### Finding a chosen shear modulus among crystals of space group P4/mmm that contain bismuth

The target is a shear modulus of 15 GPa, within 3 GPa. There are 8 crystals of space group P4/mmm that contain bismuth to choose from. Candidates are calculated one by one, using PBE in the unnamed code. The table below shows the formation energy for each candidate. These values come from earlier calculations.

| candidate | formation energy (eV/atom) |
|---|---|
| Li6BiAs | -0.6018 |
| LiTi2BiO6 | -2.3282 |
| K6BiAs | -0.3120 |
| LiSn2BiO6 | -1.3395 |
| Ba2NbBiO6 | -2.3254 |
| K2TaBiO6 | -1.8316 |
| LiGe2BiO6 | -1.3910 |
| NaBi | -0.3011 |

Earlier results for crystals of space group P4/mmm that contain bismuth show a trend. Those with a higher formation energy mostly have a lower shear modulus. This guides the choice. The first candidate is LiGe2BiO6. Its shear modulus comes out at 92 GPa. That is too high. So the next crystal should have a higher formation energy. The choice is NaBi, with a formation energy of -0.3011 eV/atom. It gives 15 GPa. That is close enough to 15 GPa. So this crystal is the answer. It took two runs.